Which of 9 films with (010) faces has an ionisation energy of 5.03 eV, within 0.10 eV? Candidates are calculated one after another with r2SCAN+rVV10 in the unnamed code. Each candidate's band gap, taken from earlier calculations, is shown in the following table.

```
candidate       crystal structure    film  band gap (eV)
TaGaO4(010)                  P2/c  16.7 Å           3.84
MgZnO2(010)                Pmc2_1  16.8 Å           2.11
PdS2(010)                    Pbca   5.6 Å           0.73
ScAl2InO6(010)             P2_1/c  10.3 Å           2.64
TaInO4(010)                  P2/c  11.6 Å           3.72
PbO2(010)                    Pbcn   8.9 Å           0.60
Sr2FeO3(010)                 Immm   7.6 Å           0.45
MgVO3(010)                   Cmcm   5.1 Å           1.74
HgP4(010)                  P2_1/c   7.8 Å           0.61
```

In earlier results for films with (010) faces, crystals whose band gap is larger mostly had a higher ionisation energy. The search follows this rule within the family.

For TaGaO4(010), the first candidate, the calculation gives 7.94 eV. Since the result exceeds the target, MgZnO2(010) follows, its band gap being smaller at 2.11 eV. The result is 5.17 eV. Joining the two latest results by a straight line points to a band gap of roughly 2.02 eV. MgVO3(010), with 1.74 eV, is nearest among those left and yields 5.07 eV. This crystal matches the target of 5.03 eV and is the one that was looked for. The search ends after three runs.